This section searches 8 crystals that contain germanium for one whose band gap is 2.77 eV, within 0.08 eV. Each candidate is calculated separately with HSE06@PBE in GPAW 26.7.0. The crystal structures were relaxed beforehand with PBEsol, a different method from the one used for these values. The mean atomic mass of each candidate is already known and is listed below.

```json
[
  {"candidate": "GeSnO4 (Cmmm)", "mean atomic mass (u)": 42.6},
  {"candidate": "GeSn2N4 (R3m)", "mean atomic mass (u)": 52.3},
  {"candidate": "Si4GeSnN8 (Pm)", "mean atomic mass (u)": 29.7},
  {"candidate": "Ge3Sn2Te4Se (Cm)", "mean atomic mass (u)": 104.5},
  {"candidate": "Si3Ge5Sn2 (C2)", "mean atomic mass (u)": 68.5},
  {"candidate": "Si5Ge3 (Cm)", "mean atomic mass (u)": 44.8},
  {"candidate": "Ge3SnO8 (C2/m)", "mean atomic mass (u)": 38.7},
  {"candidate": "Sr2GeTe3 (P-3m1)", "mean atomic mass (u)": 105.1}
]
```

Previous results for crystals that contain germanium show mean atomic mass and band gap varying in opposite directions in most cases, those with a higher mean atomic mass having a smaller band gap. This was used to direct the search. Ge3SnO8 is calculated first and gives 3.04 eV. To lower the result, a candidate with a higher mean atomic mass is selected: Si5Ge3 (44.8 u), giving 1.07 eV. A straight line through the last two results puts the target at a mean atomic mass of about 39.5 u. Of the remaining candidates, GeSnO4 comes nearest, with 42.6 u, and gives 2.76 eV. As the result lies within the tolerance, the search ended with this crystal.